## Finding a target minimum direct gap among films with (100) faces

Which of 13 films with (100) faces has a minimum direct gap of 1.8 eV, within 0.1 eV? To find out, the minimum direct gap is calculated with r2SCAN in VASP for one candidate at a time. We begin from the mean nearest-neighbour distance of the candidates, taken from earlier calculations and given in the table that follows.

| candidate | crystal structure | film | mean nearest-neighbour distance (Å) |
|---|---|---|---|
| ZrHfS4(100) | I-4m2 | 10.1 Å | 2.43 |
| Sc2GeTe4(100) | I-4m2 | 5.8 Å | 2.78 |
| AlGa2Sb2As(100) | Imm2 | 6.4 Å | 2.56 |
| GaAlN2(100) | Pca2_1 | 8.2 Å | 1.83 |
| Ga2In3P5(100) | I-4m2 | 8.0 Å | 2.43 |
| Tl2CdGeTe4(100) | I-42m | 12.5 Å | 2.86 |
| GaB2N3(100) | Imm2 | 5.4 Å | 1.56 |
| ThSO(100) | P4/nmm | 3.9 Å | 2.47 |
| Hg5TeSe4(100) | I-4m2 | 4.4 Å | 2.62 |
| Ga3In2Sb5(100) | Imm2 | 6.7 Å | 2.69 |
| ZnSn2O3(100) | C2/m | 8.9 Å | 2.04 |
| In3As2P(100) | I-4m2 | 8.5 Å | 2.58 |
| NaAlSi(100) | P4/nmm | 12.3 Å | 2.70 |

We know from earlier results that, within films with (100) faces, a larger mean nearest-neighbour distance usually comes with a smaller minimum direct gap, and we let this guide the choice.

For ZnSn2O3(100), the first candidate, the calculation yields 2.4 eV.

Since the value is too high, we choose ZrHfS4(100), which has a larger mean nearest-neighbour distance of 2.43 Å. The calculation yields 1.8 eV.

This is close enough to the target of 1.8 eV, so this is the crystal we set out to find.